For AlN (wurtzite), we want to find the biaxial strain in the (0001) plane at which the Debye temperature comes to 922.80 K, within 0.60 K. We answer this with calculations using PBEsol in Quantum ESPRESSO 7.5. Before we look for an answer, keep in mind that calculations can only be run at a fixed set of settings, namely -2, -1, 0, +1 and +2 %.

The first run, at +2 %, gives 906.34 K. A value that is too low at an extreme setting narrows the search a good deal: only the settings on one side are left. Following this, we move on to +1 %. The calculation gives 913.74 K. A linear estimate from the last two runs puts the target at about -0.2 %. The nearest setting we can use is 0 %, which gives 918.89 K.

If we draw a straight line through the last two results, it meets the target at roughly -0.8 %. We take the closest available setting, -1 %, and get 921.79 K. That step helped, but the target is still ahead. We continue in the same direction to -2 %, which gives 923.17 K. We have reached 922.80 K within the tolerance, and the search ends here. Interpolating between our results, we find that the value would be exactly 922.80 K at about -1.73 %.

The table below lists every run described above, in the order in which it was made.

| strain (%) | elastic Debye temperature (K) |
|---|---|
| 2 | 906.34 |
| 1 | 913.74 |
| 0 | 918.89 |
| -1 | 921.79 |
| -2 | 923.17 |